# Dependence of the density of Si5SnC6 (Pm) on biaxial strain in the (001) plane

The aim is to find the biaxial strain in the (001) plane at which the density of Si5SnC6 (Pm) reaches 3.921 g/cm³, within 0.009 g/cm³. Calculations with GFN1-xTB in tblite are used to answer this. Calculations are available only at -1.5, -0.75, 0, +0.75 and +1.5 %, so the question can be answered only for these settings.

The search begins at 0 %, where the result is 3.970 g/cm³. Given that stretching a crystal usually lowers its density, and that the present value is too high, the setting +1.5 % follows. Its result is 3.877 g/cm³. From a straight line through the latest two points, the target is expected at about +0.79 %. The next run therefore uses +0.75 %, the closest available setting, and yields 3.923 g/cm³. That value is acceptable, and the search is complete.